The task is to find the pressure at which the volume per atom of ZrHf5N6 (P-6m2) reaches 10.9 Å³, within 0.1 Å³. AM05 calculations in SIESTA 5.4.2 provide the answer. The available runs cover 0, 4, 8 and 16 GPa and no settings in between.

At 0 GPa, the first run yields 11.5 Å³.
The current result is too high, and pressure lowers the volume per atom. The search therefore tries 8 GPa next and obtains 11.2 Å³.
A straight line through the last two runs reaches the target at about 16.0 GPa. The nearest available setting is 16 GPa, which gives 10.9 Å³.
That result meets the tolerance, and the search ends after three runs.